At which share of Ag replaced by In does the density of Ag (hcp) come to 9.26 g/cm³, within 0.09 g/cm³? Runs with r2SCAN in the unnamed code were made to find out. No runs were possible between or beyond the listed settings, which were 0, 37.5, 50, 87.5 and 100 %.

The first run, at 0 %, gave 10.33 g/cm³. With the first run already at the end of the available settings and its result too high, only one side was left to search. The run at 50 % followed and gave 9.07 g/cm³. From the last two runs, a linear estimate pointed to about 42 %. At 37.5 %, the nearest setting available, the result was 9.53 g/cm³. No setting met the tolerance. The target of 9.26 g/cm³ lay between the results for the neighbouring settings 37.5 % and 50 %, but neither was close enough. The closer of the two was 50 %, with 9.07 g/cm³. A straight line between the two results reached the target at about 45 %.